Which of the crystals that contain oxygen has the wanted band gap

Of 11 crystals that contain oxygen, I want the one whose band gap is 5.269 eV, within 0.200 eV. Calculations with r2SCAN in VASP are done for one candidate at a time.

For each candidate, the table below lists the formation energy from earlier calculations.

| candidate | structure | formation energy (eV/atom) |
|---|---|---|
| Y3AlO6 | R3 | -3.678 |
| TiSi2Ge4SnO16 | Pmm2 | -2.254 |
| Zr2SiGeO8 | I-4m2 | -3.141 |
| Ca2CdGeO5 | Pmm2 | -2.170 |
| Mg2HgO3 | I4/mmm | -1.893 |
| LuAlO3 | P2_1/m | -3.537 |
| Sr2TaBiO6 | P4/mmm | -2.535 |
| GdInO3 | P-3m1 | -2.695 |
| TaVO4 | Pmmm | -2.835 |
| ZrTi2Pb3O9 | Pmm2 | -2.634 |
| Nb3VO8 | Immm | -2.856 |

Among crystals that contain oxygen, the formation energy and the band gap have mostly moved in opposite directions in earlier results: where the formation energy is higher, the band gap is usually smaller. The search uses this as a guide. Mg2HgO3 is calculated first and gives 0.000 eV. The result is below the target. I turn to a crystal with a lower formation energy, Zr2SiGeO8 (-3.141 eV/atom), which gives 5.221 eV. This is the crystal that was looked for, so the search ends here.